We look for the pressure that gives Ca2OF2 (Cmmm) a lattice parameter c of 3.001 Å, within 0.003 Å, using PBE+D3 calculations in CP2K. The available runs cover 0, 1.5, 3 and 4.5 GPa and nothing in between.

We start at 0 GPa and obtain 3.054 Å. The value so far is too high. Since pressure usually shortens the lattice parameters, the next setting to try is 1.5 GPa, which gives 3.035 Å.

A linear estimate from the last two results points to about 4.2 GPa. We run the nearest available setting, 4.5 GPa, and get 3.001 Å. This lies close enough to the target to end the search.